**Crystals that contain nitrogen screened for a target minimum direct gap**

Target: minimum direct gap of 3.2 eV, within 0.1 eV, among 8 crystals that contain nitrogen. Method PBE, program GPAW, one candidate per run.

For reference, the volume per atom of each candidate, known from previous calculations, is tabulated here.

| candidate | structure | volume per atom (Å³) |
|---|---|---|
| Ga3AlN4 | P3m1 | 11.81 |
| Si4GeSnN8 | Pm | 12.01 |
| Hf5GeN8 | R-3m | 13.03 |
| Al2InN3 | P3m1 | 12.37 |
| ScAl2GaN4 | P-42m | 12.01 |
| YAl2In3N6 | Cm | 14.34 |
| ScIn7N8 | C2/m | 12.77 |
| Si2GeN4 | I-42d | 10.44 |

Earlier results for crystals that contain nitrogen show that those with a larger volume per atom mostly have a smaller minimum direct gap. This trend, which holds for crystals that contain nitrogen, was used to guide the choice.

The search begins with ScIn7N8, which gives 0.3 eV. Too low. Next is Si2GeN4, whose volume per atom is smaller (10.44 Å³). Result: 3.1 eV. This result meets the target of 3.2 eV, so the crystal sought has been found, after two runs.